Here the pressure is varied until the lattice parameter b of AlCuPt (Imma) comes to 5.175 Å, allowing 0.006 Å either way. Each run is a PBEsol calculation in VASP. Only the following settings can be run: 0, 2.5, 5 and 10 GPa.

I started at 0 GPa, which gives 5.211 Å. The value so far is too high. Since pressure usually shortens the lattice parameters, the next setting to try is 5 GPa, which gives 5.141 Å.

A straight line through the last two runs reaches the target at about 2.6 GPa. The nearest available setting is 2.5 GPa, which gives 5.174 Å. That is within tolerance of the target, so the search stops here.